Which of 11 crystals of space group I-4m2 that contain boron has a Debye temperature of 371 K, within 20 K? Candidates are calculated one at a time with MACE-MPA-0 in MACE. For each candidate, the mean nearest-neighbour distance has been calculated before. These values are summarised in the table that follows.

```
candidate,mean nearest-neighbour distance (Å)
In2BAsP2,2.360
AlB2PN2,1.752
Ga2BSbAs2,2.355
ErCoAuB2,2.195
TaNbB2O8,1.578
ReMoB2,2.087
Ga2InB2P5,2.196
B8Sb4As3P,2.116
ErCoCuB2,2.168
B8Sb4AsP3,2.079
GaB2PN2,1.765
```

The choice of candidates is guided by earlier results for crystals of space group I-4m2 that contain boron. In these, the Debye temperature is mostly lower when the mean nearest-neighbour distance is larger.

1. The first candidate is TaNbB2O8, with a Debye temperature of 728 K.
2. This result is too high, so the next candidate should have a larger mean nearest-neighbour distance. It is ReMoB2, with a mean nearest-neighbour distance of 2.087 Å, and gives 558 K.
3. Too high a result calls for a larger mean nearest-neighbour distance. The candidate Ga2BSbAs2, at 2.355 Å, gives 261 K.
4. From a straight line through the last two results, the target lies at a mean nearest-neighbour distance of about 2.256 Å. The next candidate is Ga2InB2P5, with 2.196 Å. Its result is 386 K.

The result agrees with the target of 371 K within the tolerance. This crystal is the one looked for.